Volume per atom of ScInN2 (R-3m) as a function of strain along [0001] under uniaxial stress

At which strain along [0001] under uniaxial stress does ScInN2 (R-3m) reach a volume per atom of 12.365 Å³, within 0.009 Å³? Runs with PBE in Quantum ESPRESSO 7.5 answer this. The grid of settings is fixed at -0.75, 0, +0.75 and +1.5 %, so every run has to use one of these.

First run at 0 % gives 12.250 Å³. As stretching a crystal usually gives it more volume, a value that is too low calls for a step toward +1.5 %. That run gives 12.366 Å³. This is within tolerance of the target, so the search ends. For exactly 12.365 Å³, interpolation gives about +1.487 %.